Our task is to find, among 13 crystals that contain nitrogen, a crystal whose elastic constant C44 is 180.2 GPa, within 6.0 GPa. We use MACE-MPA-0 in MACE 0.3.16 and calculate one candidate after another.

Earlier calculations give us the volume per atom of every candidate, listed here:

```
candidate,structure,volume per atom (Å³)
Zn2AlPN4,I-4,10.68
Al5InPN5,P3m1,12.78
YScN2,I4_1/amd,13.22
Sc4C3N,Pm-3m,12.59
WMo7N8,P-6m2,9.94
Sc2PN,P4/mmm,15.41
Hf2VN3,P-3m1,10.72
AlGa2BAs2N2,P3m1,14.90
ZrHfMoN3,I4mm,11.51
Ti4VCN4,R3m,9.48
HfTi2NbN4,P4/mmm,10.57
Mg2Sc6N,Fm-3m,21.48
Hf3Sn3P5N3,P-6,24.16
```

For crystals that contain nitrogen, a larger volume per atom mostly goes with a lower elastic constant C44, as earlier results show. That helps us decide which candidate to try.

We start with Hf2VN3. Its elastic constant C44 comes out as 135.3 GPa. Since the result is too low, the next candidate should have a smaller volume per atom. We take Ti4VCN4 (9.48 Å³) and get 180.8 GPa. We have found our crystal, so the search is finished.